Selecting from crystals of space group P4/mmm by Young's modulus

Among 12 crystals of space group P4/mmm, which has a Young's modulus of 48 GPa, within 6 GPa? To find out, we calculated the Young's modulus of one candidate at a time with PET-OMAD-S in UPET.

For each candidate, the mean nearest-neighbour distance is already known from earlier calculations, as listed below.

```
candidate   mean nearest-neighbour distance (Å)
MgZnAg6                                    2.83
Ti2NbAl5                                   2.77
NbVC2                                      2.15
MgZnAu6                                    2.84
MgZnSe2                                    2.68
Sr2SeS                                     3.04
TiZnIr2                                    2.63
Al3Ag                                      2.82
SnPb3Te3Se                                 3.10
LaPd2Pb                                    3.05
TeSe                                       2.94
NiCu                                       2.46
```

In earlier results for crystals of space group P4/mmm, the mean nearest-neighbour distance and the Young's modulus mostly move in opposite directions, so that a larger mean nearest-neighbour distance goes with a lower Young's modulus. We use this to pick candidates. Starting with MgZnAg6, we obtain a Young's modulus of 101 GPa. The value lies above the target. A crystal with a larger mean nearest-neighbour distance is therefore next: TeSe, whose mean nearest-neighbour distance is 2.94 Å. It gives 48 GPa. The search is complete: this is the crystal being looked for.